Among 13 crystals with the rock-salt structure, which one reaches a shortest interatomic distance of 3.206 Å, within 0.040 Å? Candidates are calculated one by one with PBEsol in the unnamed plane-wave code. For all candidates, the mean atomic mass is known beforehand:

| candidate | mean atomic mass (u) |
|---|---|
| SnAs | 96.82 |
| CaS | 36.07 |
| NbC | 52.46 |
| MoP | 63.46 |
| ZrC | 51.62 |
| BAs | 42.87 |
| MgO | 20.15 |
| NaI | 74.95 |
| LaSb | 130.34 |
| MgSe | 51.64 |
| FeO | 35.92 |
| ScBi | 126.97 |
| LiF | 12.97 |

Going by earlier results for crystals with the rock-salt structure, those with a higher mean atomic mass mostly have a larger shortest interatomic distance. This guides which one to try.

For LiF, the first candidate, the calculation gives 2.004 Å. Since the result is below the target, I picked ScBi, with a higher mean atomic mass of 126.97 u, and got 2.970 Å. The value falls short, so the choice falls on LaSb, which has a higher mean atomic mass of 130.34 u. It gives 3.226 Å. With that, the search is over, since this crystal meets the target within tolerance.